# Screening crystals that contain hafnium for a target bulk modulus

This memo covers a search through 13 crystals that contain hafnium for a bulk modulus of 176 GPa, with a tolerance of 6 GPa. I run PET-OMat-S calculations in UPET 0.3.1 on one candidate at a time. I collected the formation energy of the candidates from earlier calculations in the following table.

```
candidate    structure  formation energy (eV/atom)
HfV2Si         Heusler                       −0.12
HfTaAlC          P-3m1                       −0.63
HfGeSn2N4           Cm                       −0.36
ZrHfNbN3          I4mm                       −1.55
ZrHfAl2Ni2       P-62m                       −0.65
HfFePdSi2        I-4m2                       −0.61
ZrHf2TiN4         P2/m                       −1.79
HfTi3C3N           R3m                       −1.14
ZrHfTaN3         P-3m1                       −1.53
Hf2CoNi3Si4       C222                       −0.74
Hf6AlSn           Pm-3                       −0.18
Zr2Hf2CN3         C2/m                       −1.64
HfTiN2           P-3m1                       −1.48
```

Earlier results for crystals that contain hafnium show that those with a higher formation energy mostly have a lower bulk modulus. This relation guides the choice among the candidates. For HfGeSn2N4, the first candidate, I get 83 GPa. The value lies below the target, which points to a lower formation energy. The next candidate is HfTi3C3N, with −1.14 eV/atom, and it yields 248 GPa. The straight line through the last two results meets the target near a formation energy of −0.80 eV/atom, so I ran Hf2CoNi3Si4, whose formation energy of −0.74 eV/atom is the closest left. It gives 177 GPa. That is within tolerance of the target, so this is the crystal the search was for.